Using PBE in VASP 6.6.1, candidates from 10 crystals of the Cu3Au type are calculated one after the other until one has a product of resistivity and mean free path within 0.400 ×10⁻¹⁶ Ω m² of 3.775 ×10⁻¹⁶ Ω m².

From earlier runs, the volume per atom of each candidate is as follows.

```
candidate,volume per atom (Å³)
RhIr3,14.38
Ti3Al,16.56
YTl3,27.29
Zr3Cd,22.19
Al3Rh,14.54
NiW3,14.88
ScPd3,16.10
TaIr3,15.11
PtIr3,14.78
MgPd3,15.61
```

For crystals of the Cu3Au type, past results show a larger volume per atom usually together with a larger product of resistivity and mean free path. Candidates are picked accordingly.

First candidate: Ti3Al, with a product of resistivity and mean free path of 12.656 ×10⁻¹⁶ Ω m².

With the value too high, RhIr3 comes next for its smaller volume per atom of 14.38 Å³, and it gives 3.896 ×10⁻¹⁶ Ω m².

Found it. This crystal meets the tolerance after two runs.